Finding the right Fermi velocity among crystals that contain tantalum

Which of 9 crystals that contain tantalum had a Fermi velocity of 7.7 ×10⁵ m/s, within 0.1 ×10⁵ m/s? The Fermi velocity was calculated for one candidate at a time with HSE06 in the unnamed code.

Below are the candidates together with their volume per atom, as found in earlier calculations.

| candidate | volume per atom (Å³) |
|---|---|
| TaPd (P4/nmm) | 16.35 |
| TaP (rock salt) | 15.87 |
| TaMo (CsCl type) | 16.51 |
| TaMoN2 (P-6m2) | 10.29 |
| TaNi (P4/nmm) | 14.23 |
| TaSiC2 (P-4m2) | 12.28 |
| TaAs (rock salt) | 17.74 |
| TaPt (P4/nmm) | 16.63 |
| TaRh (P4/nmm) | 15.96 |

Among crystals that contain tantalum, a larger volume per atom had mostly gone together with a higher Fermi velocity in earlier results. The search made use of this.

First came TaMo, and its Fermi velocity turned out to be 8.2 ×10⁵ m/s. That was too high, so the next candidate had a smaller volume per atom: TaP, with 15.87 Å³. It gave 7.7 ×10⁵ m/s. That was close enough to 7.7 ×10⁵ m/s, so this crystal was the one the search had been looking for. It took two runs.